Among 12 crystals of space group P-3m1 that contain cobalt, one with a density of 8.378 g/cm³ (tolerance 0.200 g/cm³) is sought. Candidates are calculated one after the other with SevenNet-0 in SevenNet.

The following table lists the candidates together with their known mean atomic mass.

```
candidate  mean atomic mass (u)
Na2CoNiO4                 28.45
Ba2CoCuO6                 49.31
MnFe3Co2                  56.72
Co2PtSi6                  53.50
CoNiAs2                   66.87
CoNiTe2                   93.21
K2CoNiO4                  32.48
Co2PdSi6                  43.64
In2Co3                    81.29
CoOs                     124.58
Na2MnCoO4                 27.98
Co2NiSi6                  38.34
```

Since earlier results for crystals of space group P-3m1 that contain cobalt show that a higher mean atomic mass mostly goes with a higher density, the mean atomic mass serves as a guide in this search. The search begins with CoNiAs2. Its calculated density is 7.877 g/cm³. That is below the target, so we choose In2Co3, whose mean atomic mass of 81.29 u is higher. It gives 8.456 g/cm³. This crystal therefore meets the requirement, which completes the search.